**Which share of Sn replaced by C brings Si3Sn (P-4m2) to the target density?**

The aim is to find the share of Sn replaced by C at which Si3Sn (P-4m2) reaches a density of 2.8 g/cm³, to within 0.1 g/cm³. We use LDA calculations, run in the unnamed plane-wave code. Calculations are only available at the following settings: 0, 25, 50, 75 and 100 %.

Our first run is at 0 % and gives 3.7 g/cm³. A first run at the outermost setting gave a value that was too high. The only way to go from there is toward the other end, so we tried 25 % next and got 3.6 g/cm³. The last step went the right way but not far enough, so we go further, to 50 %. That gives 3.4 g/cm³. That moved in the right direction, though not far enough. The next run is at 75 %, further on, and gives 3.1 g/cm³. We are getting closer but have not reached the target yet, so we continue to 100 %, which gives 2.8 g/cm³. With that, the result is within the tolerance and the search is done.

The table below lists every run from this section in the order it was carried out.

```
share replaced (%),density (g/cm³)
0,3.7
25,3.6
50,3.4
75,3.1
100,2.8
```